# Share of In replaced by Al as a means of setting the mean nearest-neighbour distance of In2CoNi (P4/mmm)

This study seeks the share of In replaced by Al that brings the mean nearest-neighbour distance of In2CoNi (P4/mmm) to 2.509 Å, within 0.010 Å, by means of PET-OMat-S calculations with UPET. The set of settings at which runs were possible comprises 0, 25, 50, 75 and 100 % and no others.

The search starts at 50 % and returns 2.604 Å. This value is too high, and since a single run does not indicate the direction of change, a second run is made at 100 %. It gives 2.481 Å. Since the target is bracketed by the runs at 50 % and 100 %, an intermediate setting, 75 %, is chosen. It yields 2.505 Å. This meets the target: at 75 %, the value is 2.505 Å, after three runs in total. From the interpolated results, exactly 2.509 Å corresponds to a setting of about 74.0 %.